This search runs through 9 crystals that contain lutetium to find a formation energy of −0.549 eV/atom, allowing 0.100 eV/atom. Calculations with MACE-MPA-0 in MACE 0.3.16 are done for one crystal at a time. Values of the mean nearest-neighbour distance from earlier calculations are given below for all candidates.

```
candidate,structure,mean nearest-neighbour distance (Å)
LaLuTi2O6,P4/mmm,2.10
LuY,P-6m2,3.44
NaLuSeS,I4_1md,2.72
LaLuSc2O6,P4/mmm,2.18
LuNi2Si2,I4/mmm,2.44
LuAuSn,half-Heusler,2.88
Lu2ScAlO6,R3,2.02
LuSc2TaO7,C222_1,2.04
La2LuAl3O9,Cmmm,2.02
```

Previous results for crystals that contain lutetium relate the two properties. Those with a larger mean nearest-neighbour distance mostly have a higher formation energy, and this directs the choice.

The first candidate is Lu2ScAlO6. Its formation energy comes out as −3.537 eV/atom. Since the value is too low, the search moves to a larger mean nearest-neighbour distance. LuAuSn, with 2.88 Å, gives −0.824 eV/atom. This is too low, so a crystal with a larger mean nearest-neighbour distance is next: LuY, with 3.44 Å. It gives 0.006 eV/atom. The search ends without a match. From the results so far and the rule guiding the search, the wanted crystal should have a mean nearest-neighbour distance between 2.88 Å and 3.44 Å. None of the untried candidates falls in that interval. The closest result was that of LuAuSn, at −0.824 eV/atom.